The question was which of 13 films with (001) faces reaches a minimum direct gap of 3.6 eV within 0.2 eV, and we answered it by calculating one candidate at a time with PBEsol in VASP 6.6.1.

Earlier calculations give the mean nearest-neighbour distance of each candidate, listed below.

| candidate | crystal structure | film | mean nearest-neighbour distance (Å) |
|---|---|---|---|
| AlN(001) | rock salt | 4.0 Å | 2.0245 |
| NaMgAs(001) | P4/nmm | 14.2 Å | 2.8245 |
| Ba2SnO4(001) | I4/mmm | 6.6 Å | 2.2853 |
| AlAs(001) | Pa-3 | 13.9 Å | 2.4154 |
| ZrS2(001) | P2_1/c | 12.4 Å | 2.4749 |
| ZnO(001) | rock salt | 4.3 Å | 2.1126 |
| Al2Si2O7(001) | – | 9 Å, Al at the surface | 1.6426 |
| SrO(001) | rock salt | 7.7 Å | 2.5112 |
| MgF2(001) | rutile | 7.6 Å | 1.9178 |
| TaInO4(001) | P2/c | 7.8 Å | 1.9356 |
| HfTiSeO3(001) | – | 7 Å, Se at the surface | 2.0332 |
| MgSnO3(001) | C2/m | 6.0 Å | 1.9783 |
| BaGeO3(001) | P2_12_12_1 | 12.8 Å | 1.9227 |

Among films with (001) faces, a larger mean nearest-neighbour distance has mostly gone with a smaller minimum direct gap in earlier results, and this guides which candidate to try.

1. The first candidate is Ba2SnO4(001), whose minimum direct gap comes out as 2.4 eV.
2. Too low, so a smaller mean nearest-neighbour distance was needed next. AlN(001), with a mean nearest-neighbour distance of 2.0245 Å, yields 3.1 eV.
3. A straight line through the last two results puts the target at a mean nearest-neighbour distance of about 1.8382 Å. Of the remaining candidates, MgF2(001) (1.9178 Å) comes nearest, and it gives 6.0 eV.
4. Too high, so a larger mean nearest-neighbour distance was needed next. MgSnO3(001), with a mean nearest-neighbour distance of 1.9783 Å, yields 2.3 eV.
5. As this falls short of the target, we moved to BaGeO3(001), a crystal with a smaller mean nearest-neighbour distance (1.9227 Å), which gives 3.5 eV.

That is close enough to the target, 3.6 eV, and the search ends with this crystal after five runs.